The question is which of 13 crystals of space group P3m1 has an elastic constant C11 of 223.24 GPa, within 10.00 GPa. The elastic constant C11 is calculated for one candidate at a time, with PBEsol in the unnamed code.

The volume per atom of every candidate is known from earlier calculations. It is shown below.

```
candidate	volume per atom (Å³)
RuMoSiC	11.8
ZnCd5Te4Se2	31.0
Si5SnC6	11.2
HfCdN2	13.4
GaIn5SbAs5	28.3
TaGaN2	12.3
GaIn3N4	14.5
TiMo2SiC4	12.1
ZnCd3Te2Se2	29.5
AlGa2As2P	21.9
ZnCd3Te4	32.6
ZnCuS2	18.0
AlGaCO	11.9
```

Earlier results for crystals of space group P3m1 help here. In them, volume per atom and elastic constant C11 mostly move in opposite directions. The choice of candidate follows from this.

1. TaGaN2 is the first candidate. It gives an elastic constant C11 of 308.56 GPa.
2. This result is too high. A crystal with a larger volume per atom is tried next. That is ZnCuS2, with a volume per atom of 18.0 Å³. It gives 121.02 GPa.
3. Drawing a straight line through the two latest results gives a volume per atom of about 14.9 Å³. The nearest candidate left is GaIn3N4, with a volume per atom of 14.5 Å³. Its result is 224.15 GPa.

This is within the tolerance of the target. This crystal is the one we were looking for.